Which of these 9 crystals that contain tellurium has a density of 6.16 g/cm³, within 0.07 g/cm³? To answer that, the candidates were calculated one at a time with r2SCAN+SOC in the unnamed plane-wave code.

Before starting, we already had the mean atomic mass for all candidates, given in the following table.

| candidate | structure | mean atomic mass (u) |
|---|---|---|
| CaZn5Te6 | P-31m | 94.4 |
| LiCuHgPbTe4 | I-4 | 123.6 |
| CuSbTe2 | R-3m | 110.1 |
| ZnInAsTe | R3m | 95.7 |
| CdAg2SiTe4 | I-42m | 108.3 |
| Zn3CdTe2SeS | Cm | 84.3 |
| Zn2HgTe3 | I2_12_12_1 | 119.0 |
| Ca3SiTe | P-6m2 | 55.2 |
| ScTe | rock salt | 86.3 |

For crystals that contain tellurium, earlier results suggest a trend: the mean atomic mass and the density tend to rise together, so those with a higher mean atomic mass mostly have a higher density. This guides which one to pick. For the first run I took LiCuHgPbTe4, and the result is 6.33 g/cm³. The result is above the target. I therefore moved to a crystal with a lower mean atomic mass, namely CuSbTe2 (110.1 u), which gives 7.12 g/cm³. The result for CuSbTe2 moved away from the target, against the rule of thumb, so the mean atomic mass is not all that counts. The search goes on. Since the result was too high, the next candidate needed a lower mean atomic mass. I chose CaZn5Te6, with 94.4 u, and got 6.20 g/cm³. This crystal is the answer, since its result is within the tolerance of the target.